### Tuning the lattice parameter c of HfRuSn2O6 (P4/mmm) by pressure

Search over pressure for HfRuSn2O6 (P4/mmm). Target lattice parameter c: 7.978 Å within 0.010 Å. Each run is a PBEsol calculation in VASP 6.6.1. Calculations can be done for 0, 4, 8 and 16 GPa and for no other settings.

Starting point: 0 GPa. Result: 8.026 Å.

The value so far is too high. It is known that pressure usually shortens the lattice parameters. So the next setting is 4 GPa. It gives 7.971 Å. This is within the tolerance. The search ends here.